# Screening crystals that contain germanium for a chosen band gap

The aim was to find, among 12 crystals that contain germanium, one whose band gap is 0.59 eV to within 0.06 eV. I used r2SCAN+D3(BJ) in VASP and calculated one candidate at a time. Values of the formation energy from earlier calculations are available for all candidates. They are listed here.

| candidate | structure | formation energy (eV/atom) |
|---|---|---|
| Al2Ge4O11 | P-1 | -2.24 |
| SiGe7 | Amm2 | 0.01 |
| Ge3Se4S2 | P-3m1 | -0.22 |
| VGe2Sb | P3m1 | 0.32 |
| GeSn3Se8 | P2/m | -0.36 |
| La2GeI2 | R-3m | -1.66 |
| SiGeS4 | I4_1/a | -0.61 |
| GeBiTe3 | P-31m | -0.19 |
| GeTeSe | P3m1 | -0.01 |
| NaGe2 | CdI2 type | -0.07 |
| BaAl2AuGe | I4mm | -0.61 |
| GaInGe2Te6 | P312 | -0.21 |

I relied on a trend seen in earlier results for crystals that contain germanium: where the formation energy is higher, the band gap mostly falls.

The first candidate is Ge3Se4S2, and its band gap comes out as 0.00 eV. Too low, so I looked for a lower formation energy and took SiGeS4 (-0.61 eV/atom). The result is 1.47 eV. The linear estimate from the last two results is a formation energy of about -0.38 eV/atom. Among the remaining crystals, GeSn3Se8 with -0.36 eV/atom is nearest, and its result is 0.55 eV. This is the crystal sought, with a value that matches 0.59 eV within the tolerance.